This search identifies, among 13 crystals of four elements, a crystal whose elastic constant C44 equals 61.6 GPa within 3.0 GPa, calculating one candidate at a time (MACE-MPA-0+D3(BJ), MACE).

The mean nearest-neighbour distance of each candidate is known from earlier calculations, as listed below.

```
candidate     structure  mean nearest-neighbour distance (Å)
Sr3HfGeO7          I4mm                                2.104
La2SnPbO6           R-3                                2.194
ScAlIn2O6         P-6m2                                2.007
Sr2LuFeO6         Fm-3m                                2.105
InCdSbS             R3m                                2.620
Be3Cd3Se5S         P3m1                                2.322
ZrMnIrGe          F-43m                                2.712
Li4Ga3InSe8         R3m                                2.409
LuTaSi2O8           I-4                                1.740
MgZnCdO3           P3m1                                2.011
Mg2Cd4Te3Se3       P3m1                                2.681
YAlGa2O6             R3                                1.950
GaTlCu2S4           I-4                                2.318
```

Earlier results show that crystals of four elements with a larger mean nearest-neighbour distance mostly have a lower elastic constant C44. The selection follows this trend. We start with YAlGa2O6, whose elastic constant C44 comes out as 72.4 GPa. Too high. A larger mean nearest-neighbour distance is needed, so ScAlIn2O6 (mean nearest-neighbour distance 2.007 Å) is calculated, giving 82.1 GPa. Against the rule of thumb, the value for ScAlIn2O6 moved away from the target. The mean nearest-neighbour distance is therefore only a partial guide, and the search proceeds. To lower the result, the next candidate has a larger mean nearest-neighbour distance: La2SnPbO6 at 2.194 Å, yielding 31.8 GPa. A straight line through the last two results puts the target at a mean nearest-neighbour distance of about 2.083 Å. Of the remaining candidates, Sr3HfGeO7 (2.104 Å) comes nearest and gives 74.1 GPa. The linear estimate is a mean nearest-neighbour distance of about 2.131 Å. Sr2LuFeO6, whose mean nearest-neighbour distance is 2.105 Å, comes nearest and gives 62.2 GPa. This is the crystal sought, found after five runs.